Screening crystals that contain indium for a target estimated Vickers hardness

The goal is an estimated Vickers hardness of 9.79 GPa, within 0.07 GPa. We test 9 crystals that contain indium one by one, using PBEsol in VASP 6.6.1. Known values of mean nearest-neighbour distance from earlier calculations:

| candidate | structure | mean nearest-neighbour distance (Å) |
|---|---|---|
| In2AsP | P-4m2 | 2.577 |
| Ga4In3Sb7 | R3m | 2.694 |
| GaIn4P5 | Imm2 | 2.470 |
| Al3InSb4 | R3m | 2.684 |
| In6Sb2AsP3 | P3m1 | 2.607 |
| In4SbAs2P | I-42m | 2.609 |
| AlIn3N4 | Pmm2 | 2.024 |
| In4As3P | R3m | 2.602 |
| GaIn2As2P | P-4m2 | 2.515 |

In earlier results for crystals that contain indium, a lower estimated Vickers hardness mostly comes with a larger mean nearest-neighbour distance. Candidates are chosen with this in mind.

The first candidate is Ga4In3Sb7. Its estimated Vickers hardness comes out at 3.66 GPa. Since the value is too low, we try AlIn3N4. Its mean nearest-neighbour distance of 2.024 Å is smaller. The result is 9.76 GPa. The tolerance is met. The search is complete after two runs.